### A search over the biaxial strain in the (001) plane for the volume per atom of Ge (diamond)

At which biaxial strain in the (001) plane does the volume per atom of Ge (diamond) come to 23.37 Å³, within 0.04 Å³? This is determined here with MACE-MPA-0 calculations carried out in MACE. For this question, the available settings are -1.5, -0.75, 0, +0.75 and +1.5 %. Runs at any setting in between cannot be made.

Starting at +0.75 %, the calculation returns 23.57 Å³.

So far the value is too high. Since stretching a crystal usually gives it more volume, the next setting should lie on the side that corrects this, and 0 % was chosen. It gave 23.38 Å³.

This result lies close enough to the target, so no further runs are needed.